We look for the biaxial strain in the (11-20) plane that brings the volume per atom of AlInAsP (R3m) to 23.798 Å³ (tolerance 0.040 Å³), calculating with LDA in CP2K 2026.2. Settings available for runs: -0.8, 0, +0.8 and +1.6 %. Intermediate values are not covered.

At 0 %, the calculation gives 23.565 Å³.
The value so far is too low. Since stretching a crystal usually gives it more volume, the next setting is +0.8 %, which gives 23.821 Å³.
This is within the tolerance, so the search ends.
Exactly 23.798 Å³ would need about +0.728 %, interpolated from the runs.